I want the thickness of a film with (110) faces at which LaAu (CsCl type) has a mean nearest-neighbour distance of 3.02 Å, to within 0.01 Å. To find it, I run PET-MAD-S 1.6 calculations in UPET. Runs are only possible at 5.3, 10.5, 15.8 and 21 Å.

Starting at 10.5 Å, I get 3.09 Å.

Too high. I need a second run to see which way to move, and at 21 Å I obtain 3.14 Å.

The last step went the wrong way, so I try 5.3 Å on the other side. It gives 3.02 Å.

I am now within the tolerance of the target and stop after three runs.